We look for the share of As replaced by Sb at which Al7As4P3 (C2) has a mean nearest-neighbour distance of 2.4734 Å. A result within 0.0030 Å of this counts as a match. All runs use PBE in GPAW. Only the following settings are open to us for calculations: 0, 25, 50, 75 and 100 %. Any answer must come from one of these.

As a starting point we choose 50 %, and the calculation gives 2.4496 Å. This is too low. From one run alone we cannot tell which way to move, so a second run is made at 100 %. It gives 2.4816 Å. The results at 50 % and 100 % lie on either side of the target. A setting between them, 75 %, is the natural next choice. It gives 2.4653 Å. The search stops here with no match. A straight line between the results for 75 % and 100 % reaches 2.4734 Å at about 87 %, but those two neighbouring settings are the nearest we can use, and neither result is within the tolerance. The closer one is 75 %, at 2.4653 Å.